## A worked search: the elastic constant C44 of crystals of the ReO3 type

In this example we had 9 crystals of the ReO3 type and wanted to find one with an elastic constant C44 of 72.8 GPa, within 3.0 GPa. We calculated the elastic constant C44 with r2SCAN in VASP, one candidate at a time. The mean nearest-neighbour distance of each candidate was already known from earlier calculations. We listed these values in the table below.

| candidate | mean nearest-neighbour distance (Å) |
|---|---|
| MoO3 | 1.894 |
| ReO3 | 1.883 |
| WO3 | 1.899 |
| YBr3 | 2.781 |
| WS3 | 2.329 |
| BiF3 | 2.260 |
| ScF3 | 2.021 |
| YF3 | 2.175 |
| WSe3 | 2.453 |

We used a trend seen in earlier results for crystals of the ReO3 type: those with a larger mean nearest-neighbour distance mostly had a lower elastic constant C44. This guided which candidate we picked. We began with WSe3 and obtained an elastic constant C44 of 18.9 GPa. Too low. We moved to a crystal with a smaller mean nearest-neighbour distance and chose ReO3, at 1.883 Å. Its result was 71.9 GPa. This crystal met the target of 72.8 GPa within the tolerance, so we stopped.